## Lattice parameter c of SiC (P6_3mc) versus pressure: search for a target value

The lattice parameter c of SiC (P6_3mc) should reach 10.039 Å, within 0.006 Å. The pressure needed for this is found by PBEsol calculations in VASP 6.6.1. Only the settings 0, 3, 6 and 9 GPa are accessible to the calculations.

The first run, at 0 GPa, gives 10.081 Å. As the value is too high and pressure usually shortens the lattice parameters, the next run uses 6 GPa. The result is 9.994 Å. A straight line through the two latest results meets the target near 2.9 GPa, so 3 GPa is run next. It gives 10.037 Å. This is within tolerance of the target, 10.039 Å, and the search ends after three runs.